In this part we want to find the biaxial strain in its plane at which the minimum direct gap of BN (single layer) reaches 4.59 eV, within 0.01 eV. To answer this we ran calculations with PBE in FLEUR MaX-R8.1. The runs were limited to 0, +0.75, +1.5 and +2.25 %, so no other settings were available to us.

At +2.25 %, the result is 4.49 eV. The value from the first run, at the extreme setting, was too low. With only one direction left to go, we moved on to +0.75 %. This run gave 4.61 eV. The target falls between what we got at +0.75 % and at +2.25 %. We therefore ran +1.5 %, between the two, and got 4.55 eV. We could not find a setting that hits 4.59 eV within the tolerance. It sits between the results of the neighbouring settings +0.75 % and +1.5 %. Of these, +0.75 % comes closest with 4.61 eV. Drawing a straight line between them suggests the target would be reached at about +1.00 %.